The lattice parameter a of crystals of space group Fm-3m that contain oxygen and the search for a wanted value

Which of 10 crystals of space group Fm-3m that contain oxygen has a lattice parameter a of 8.4354 Å, within 0.0200 Å? To answer this, MACE-MPA-0 calculations are run in MACE 0.3.16 on one candidate after another. The mean atomic mass of every candidate is already known and is listed in the following table.

```
candidate  mean atomic mass (u)
SrTi2PbO6                  48.7
Ba2YRuO6                   56.1
Ba2NaIO6                   52.1
NaNdZr2O6                  44.6
Sr2TaAlO6                  47.9
Ba2ZrSnO6                  58.1
Ba2CdOsO6                  67.3
ZrRuPb2O6                  70.3
K2TaBiO6                   56.4
ScZn2SbO6                  39.3
```

The choice was guided by a trend seen in earlier results for crystals of space group Fm-3m that contain oxygen, namely that a higher mean atomic mass mostly comes with a larger lattice parameter a.

Starting with ScZn2SbO6, the calculated lattice parameter a is 7.9585 Å. This is too low, so a crystal with a higher mean atomic mass is tried next: Ba2ZrSnO6, whose mean atomic mass is 58.1 u. It gives 8.4345 Å. This value meets the target within the tolerance, so this crystal is the one being looked for.